The aim was to find the strain along [110] under uniaxial stress at which the uniaxial stress of TiFeO4 (I-4m2) reached −2.12 GPa, within 0.20 GPa. Each run was a PBEsol calculation in VASP. No runs were possible at settings other than -1.5, -0.75, +0.75 and +1.5 %.

The search began at +1.5 %, which gave 2.21 GPa. The value so far was too high. Since more stretching needs more tensile stress, the next run used +0.75 %, which gave 1.10 GPa. A linear estimate from the last two runs put the target at about −1.43 %, so the next run was at −1.5 %, the closest setting available. It gave −2.17 GPa. This met the target within the tolerance. In all, three runs were made.